To identify which of 12 films with (10-10) faces has an ionisation energy of 4.5 eV within 0.1 eV, we compute the ionisation energy of individual candidates sequentially with PBEsol in GPAW 26.7.0. The band gap of each candidate, known from earlier calculations, is listed below.

| candidate | crystal structure | film | band gap (eV) |
|---|---|---|---|
| LiSbTe2(10-10) | P-3m1 | 11.1 Å | 0.7 |
| BaCa2F6(10-10) | P-3m1 | 10.5 Å | 5.7 |
| ZnO(10-10) | – | 8 Å, O at the surface | 1.0 |
| Ga6SbAs5(10-10) | P31m | 12.1 Å | 1.0 |
| CuCl(10-10) | wurtzite | 12.9 Å | 1.1 |
| Zn3Te2Se(10-10) | – | 11 Å, Se at the surface | 1.5 |
| AlSb(10-10) | wurtzite | 3.8 Å | 1.9 |
| AlP(10-10) | wurtzite | 16.7 Å | 1.7 |
| BN(10-10) | wurtzite | 11.0 Å | 3.8 |
| Sn2PbSe2S(10-10) | P-3m1 | 14.5 Å | 0.2 |
| GaSb(10-10) | wurtzite | 3.7 Å | 1.2 |
| Sn3Se2S(10-10) | P-3m1 | 10.8 Å | 0.2 |

The choice of the next candidate is informed by earlier results for films with (10-10) faces, in which the ionisation energy tends to be higher where the band gap is larger.

The search starts with Zn3Te2Se(10-10), which gives 5.4 eV. With the result too high, Sn3Se2S(10-10) is selected for its smaller band gap (0.2 eV). Its calculated value is 4.5 eV. Accordingly, this is the crystal in question, and the search ends here.